Locating a target substitution energy among point defects in crystals that contain cobalt

Among 9 point defects in crystals that contain cobalt, the search is for one with a substitution energy of 0.177 eV within 0.030 eV, using PBEsol calculations in GPAW 26.7.0, one candidate at a time. For each candidate, the change in volume per atom is already known from earlier calculations:

| candidate | crystal structure | defect | change in volume (%) |
|---|---|---|---|
| YCo2B2 | I4/mmm | Pd-doped, cell of 25 atoms | 1.69 |
| CoSi2 | fluorite | Al-doped, cell of 24 atoms | 0.99 |
| CoP3 | Im-3 | Pt-doped, cell of 32 atoms | 2.33 |
| TaCo6W | P4/mmm | Nb-doped, cell of 32 atoms | 0.35 |
| MnGaCo2 | Heusler | Cu-doped, cell of 32 atoms | 0.17 |
| CoWSi4 | P4/mmm | Ni-doped, cell of 24 atoms | 0.31 |
| CoNi3Si2 | Pmc2_1 | Sb-doped, cell of 24 atoms | 3.54 |
| ScCo2Si2 | I4/mmm | Ni-doped, cell of 25 atoms | 0.09 |
| Al7Co | P2/m | Ga-doped, cell of 32 atoms | 0.11 |

In earlier results for point defects in crystals that contain cobalt, the substitution energy is mostly higher where the change in volume per atom is larger. This is used to choose the next candidate.

A first calculation, for Nb-doped TaCo6W, yields a substitution energy of -0.462 eV. Too low. Next comes Pd-doped YCo2B2, whose change in volume per atom is larger, at 1.69 %, and its result is 0.775 eV. Drawing a straight line through the two latest results gives a change in volume per atom of about 1.04 %. Among the remaining crystals, Al-doped CoSi2 (0.99 %) is nearest, with a result of 0.345 eV. Based on the results so far and the selection rule, the crystal sought should have a change in volume per atom between 0.35 % and 0.99 %. None of the candidates not yet tried lies there, so the search closes after three runs without a match. The closest computed value belonged to Al-doped CoSi2: 0.345 eV.